**A target mean nearest-neighbour distance among crystals of space group P3m1 that contain nitrogen**

This part of the data set looks for a crystal among 12 crystals of space group P3m1 that contain nitrogen whose mean nearest-neighbour distance is 2.230 Å, to within 0.020 Å. Candidates are calculated one after the other with PBEsol in VASP 6.6.1.

Before any calculation of the target property, the mean atomic mass of every candidate was already available, as listed below.

| candidate | mean atomic mass (u) |
|---|---|
| Ga3In3Sb2N4 | 71.1 |
| ZrHfCr4N6 | 46.8 |
| YAl2GaN4 | 33.6 |
| AlIn3P2N2 | 57.7 |
| AlGa2In3N6 | 49.6 |
| Ti3Nb2W3N8 | 62.1 |
| AlIn2As2N | 70.1 |
| In8Sb3As4N | 99.8 |
| Ta2NbN3 | 82.8 |
| HfTiMoN3 | 60.7 |
| CsAu3IN | 144.1 |
| Y3Sc2GaN6 | 42.5 |

Among crystals of space group P3m1 that contain nitrogen, earlier results indicate that a higher mean atomic mass mostly goes with a larger mean nearest-neighbour distance, so the search was steered by the mean atomic mass of each candidate.

The search starts with ZrHfCr4N6, whose mean nearest-neighbour distance comes out at 2.091 Å. The value falls short, so Ga3In3Sb2N4 is calculated next, as its mean atomic mass of 71.1 u is higher. This gives 2.240 Å. This crystal is the one that was looked for, and the search stopped here.